## Finding the biaxial strain in the (010) plane that gives Si2N2O (Cmc2_1) a chosen maximum zone-centre phonon frequency without LO shift

For Si2N2O (Cmc2_1), we search for the biaxial strain in the (010) plane that brings the maximum zone-centre phonon frequency without LO shift to 1082 cm⁻¹, accepting any result within 2 cm⁻¹. All runs use PBEsol in VASP 6.6.1. Runs are available at -3.6, -2.4, -1.2 and 0 % and at no other settings.

The search opens with a run at −3.6 %, which gives 1094 cm⁻¹.

With the first run at a limit of the range and its value too high, the remaining choices all lie on one side. The run at −1.2 % yields 1076 cm⁻¹.

Drawing a straight line through the last two points puts the target near −2.0 %. We run the closest available setting, −2.4 %, and obtain 1087 cm⁻¹.

We therefore have to stop without a setting that meets the target. The results for −2.4 % and −1.2 % bracket the target of 1082 cm⁻¹, but both miss the tolerance. −2.4 % comes closest, giving 1087 cm⁻¹. A straight line between the two results crosses the target at about −1.9 %.

Below is a summary of all runs described in this section, in the order in which they were carried out.

```
strain (%)  max. phonon at Γ, no LO shift (cm⁻¹)
−3.6                                        1094
−1.2                                        1076
−2.4                                        1087
```